Runs with PET-MAD-S 1.6 in UPET are used to find a crystal with a mean nearest-neighbour distance of 2.0494 Å, within 0.0200 Å. There are 14 crystals that contain carbon to choose from, and they are calculated one at a time.

Each candidate appears below with its known mean atomic mass.

\begin{tabular}{lrr}
\hline
candidate & structure & mean atomic mass (u) \\
\hline
NaMoC3 & cubic perovskite & 31.0 \\
ZrHf2C3 & I4/mmm & 80.7 \\
Al5AsC3 & P6\_3mc & 27.3 \\
Zr4HgGeC2 & P-6m2 & 82.8 \\
Nb3AlC2 & P6\_3/mmc & 55.0 \\
NbC & P6\_3mc & 52.5 \\
WMoSiC & P3m1 & 80.0 \\
Sn7C & P-43m & 105.4 \\
HfNb3WC5 & R3m & 70.1 \\
K2PtC2 & P-3m1 & 59.5 \\
HfTiC2 & P4/mmm & 62.6 \\
TiTa3C2 & C2/m & 102.5 \\
Rb2PtC2 & P-3m1 & 78.0 \\
Ag3Te2C3SN3 & Cm & 57.4 \\
\hline
\end{tabular}

Within crystals that contain carbon, the mean nearest-neighbour distance is mostly larger where the mean atomic mass is higher. This rule from earlier results directs the search. A first calculation for WMoSiC yields a mean nearest-neighbour distance of 2.2896 Å. This result is too high. A crystal with a lower mean atomic mass is therefore next. This is Nb3AlC2, with a mean atomic mass of 55.0 u. It gives 2.3003 Å. The result for Nb3AlC2 departs from the expected trend. The mean atomic mass does not account for everything. Further candidates follow. Since the value is too high, we choose Al5AsC3, whose mean atomic mass is lower, at 27.3 u. Its result is 2.0462 Å. This value is close enough to the target. No further crystal is checked.